Target density of ZrHf3O8 (P-4m2) and the biaxial strain in the (001) plane that yields it

The aim is to find the biaxial strain in the (001) plane that brings the density of ZrHf3O8 (P-4m2) to 9.050 g/cm³, within 0.030 g/cm³. We answer this with PBE in VASP 6.6.1. The available settings are limited to -2.4, -1.2, 0, +1.2 and +2.4 %.

The first run, at 0 %, gives 9.239 g/cm³. The current value is too high. Since stretching a crystal usually lowers its density, the next run uses +1.2 % and gives 9.062 g/cm³. This lies within the tolerance of the target, and the search ends here.